# Distance to the site's neighbours of TiSiGe (Fdd2) as a function of share of Ti replaced by Zr

The aim was to find the share of Ti replaced by Zr for which the distance to the site's neighbours of TiSiGe (Fdd2) equals 2.795 Å within 0.002 Å. All runs used MACE-MPA-0 in MACE. Calculations are available only at the following settings: 0, 8.33, 12.5 and 25 %.

The search started at 0 % with a result of 2.731 Å.

The first run used the extreme setting and returned a value that was too low. This left settings on a single side of it, of which 8.33 % was tried next. The result was 2.794 Å. This agrees with the target of 2.795 Å within the tolerance, and the search ends after two runs.